**Choosing the biaxial strain in the (010) plane to tune the minimum direct gap of ZnBe10CdO12 (P1)**

At which biaxial strain in the (010) plane does the minimum direct gap of ZnBe10CdO12 (P1) reach 3.085 eV, within 0.010 eV? Calculations with PBE in Quantum ESPRESSO 7.5 answer this. We can run at 0, +1, +2 and +3 % and at no other setting.

The run at +1 % comes first and gives 3.169 eV. The value is too high. With only one point, the direction is unclear, so we try +3 %, which gives 2.983 eV. A straight line through the last two runs reaches the target near +1.9 %. The nearest available setting, +2 %, gives 3.080 eV. The target, 3.085 eV, is met within tolerance, and the search ends.